## Dependence of the lattice parameter a of ScNi2 (cubic Laves) on pressure

This section locates, by r2SCAN calculations in VASP 6.6.1, the pressure for which the lattice parameter a of ScNi2 (cubic Laves) equals 6.8587 Å within 0.0060 Å. Calculations are available only at 0, 2.5, 5 and 10 GPa.

The calculation at 10 GPa, the starting point, gives 6.7251 Å. The value so far is too low. Since pressure usually shortens the lattice parameters, the next run used 2.5 GPa, which gave 6.8192 Å. Drawing a straight line through the last two results gives about -0.6 GPa for the target. At 0 GPa, the nearest setting available, the result is 6.8551 Å. This value falls within the tolerance, and no further runs are needed.